This section looks for the biaxial strain in the (0001) plane at which the density of In2SeS (P-6m2) is 5.04 g/cm³, within 0.01 g/cm³. All runs use r2SCAN+D3(BJ) in VASP 6.6.1. Calculations can be carried out only at the following settings: -2, -1, 0, +1 and +2 %.

Starting at -1 %, the result is 5.11 g/cm³. Because stretching a crystal usually lowers its density, a value that is too high indicates which side to search next. The choice is +1 %, giving 4.98 g/cm³. A straight line through the last two runs reaches the target at about +0.1 %. The nearest available setting is 0 %, which gives 5.04 g/cm³. The search is complete, since this value is within the tolerance.

All runs described above are listed below in the order in which they were made.

| strain (%) | density (g/cm³) |
|---|---|
| -1 | 5.11 |
| 1 | 4.98 |
| 0 | 5.04 |